Using VASP 6.6.1 with rMS-RPBEl, runs at several values of the biaxial strain in the (0001) plane are made until the volume per atom of NbAu2 (P6/mmm) is within 0.040 Å³ of 17.740 Å³. Runs are available only at the following settings: 0, +1, +2 and +3 %.

Starting at 0 %, the calculation gives 16.950 Å³.

The value so far is too low. Since stretching a crystal usually gives it more volume, the next setting to try is +2 %, and it gives 17.482 Å³.

A straight line through the last two runs reaches the target at about +3.0 %. The nearest available setting is +3 %, which gives 17.765 Å³.

That is within the tolerance, so the search ends here.